**Search among crystals of space group P3_121 for a target maximum zone-centre phonon frequency without LO shift**

This section describes a search among 12 crystals of space group P3_121 for a maximum zone-centre phonon frequency without LO shift of 608.2 cm⁻¹, with a tolerance of 40.0 cm⁻¹. Calculations are performed with PBEsol in VASP, one candidate at a time. The following table lists the volume per atom of every candidate, as known from earlier calculations.

| candidate | volume per atom (Å³) |
|---|---|
| MgF2 | 21.8 |
| BeH2 | 7.2 |
| CdF2 | 13.0 |
| Al2O3 | 12.2 |
| S | 24.9 |
| AlNO4 | 9.8 |
| B2O3 | 9.1 |
| SiO2 | 12.9 |
| SiSe2 | 24.7 |
| Te | 32.0 |
| GeO2 | 13.6 |
| Ga2O3 | 13.3 |

The choice of candidates is guided by earlier results for crystals of space group P3_121, in which a larger volume per atom mostly goes with a lower maximum zone-centre phonon frequency without LO shift.

A first calculation is made for Al2O3, yielding 960.0 cm⁻¹. The last result exceeds the target. A candidate with a larger volume per atom is therefore calculated: Ga2O3 (13.3 Å³), which yields 798.6 cm⁻¹. This result is above the target, so a crystal with a larger volume per atom is taken next: GeO2, whose volume per atom is 13.6 Å³. It gives 902.1 cm⁻¹. The calculation of GeO2 does not follow the rule of thumb, as the result moved away from the target. Other factors besides the volume per atom are thus involved, and the search continues. A larger volume per atom is sought in the next candidate because the last result lies above the target. This leads to MgF2, with 21.8 Å³, which gives 633.2 cm⁻¹. The search ends here, since this crystal reaches the target of 608.2 cm⁻¹ within the tolerance after four runs.